We're searching for the biaxial strain in the (001) plane that gives C (diamond) a band gap of 3.88 eV, plus or minus 0.02 eV, by running LDA (VWN) in FLEUR at several settings. Before these calculations, the crystal structures had already been relaxed with PBEsol. The set of possible runs is limited to -3, -2, -1 and 0 %.

Our first setting is 0 %, and it gives 4.12 eV. So the opening run was at the edge of the range, and it gave too high a value. There is no room to go further out, which means every remaining candidate is on one side. We take -2 % next and get 3.87 eV. That meets the target of 3.88 eV within the tolerance. The search took two runs in total.